To find which of 10 crystals that contain germanium has a minimum direct gap within 0.07 eV of 1.31 eV, I calculated the candidates in turn with PBE, using VASP 6.6.1. These are the candidates, each with its known mean atomic mass:

```
candidate    structure  mean atomic mass (u)
SiGe2             P3m1                  57.8
Zr2Pt2SiGe         R3m                 112.2
YTaGe2O6         Fm-3m                  51.1
Ga2Ge2O7          C2/c                  36.1
CdSiGeSnO7          P1                  40.3
ZrSiGe3SnN8         Pm                  40.6
ZrGeSn2O8         Cmm2                  44.1
GeSn5O6             Cm                  63.5
GeTe4C              C2                  99.2
Hg4GeS6             Cc                  97.0
```

Earlier results for crystals that contain germanium show that those with a higher mean atomic mass mostly have a smaller minimum direct gap, so I used that to guide my choice.

I began with Hg4GeS6 and found a minimum direct gap of 0.35 eV. That was too low. I tried SiGe2 next, with a mean atomic mass of 57.8 u, which is lower, and found 0.56 eV. As the last result was too low, the search moved to a lower mean atomic mass and took Ga2Ge2O7 (36.1 u), giving 2.49 eV. The last two points, on a straight line, suggest a mean atomic mass of about 49.4 u. Among those left, YTaGe2O6 is nearest with 51.1 u. It came out at 1.28 eV. YTaGe2O6 comes out at 1.28 eV, so the search ended there, after four runs in all.